This search looks for the pressure giving ZrWMo4N6 (P3m1) a lattice parameter c of 17.132 Å, with a tolerance of 0.004 Å. Each run is a PBEsol calculation in VASP 6.6.1. The set-up allows 0, 2, 4 and 8 GPa only, so any answer has to come from one of these.

The first run, at 0 GPa, gives 17.156 Å. Because pressure usually shortens the lattice parameters, and the current value is too high, 2 GPa is the setting to try next. It gives 17.133 Å. This meets the target of 17.132 Å to within the tolerance, and the search ends.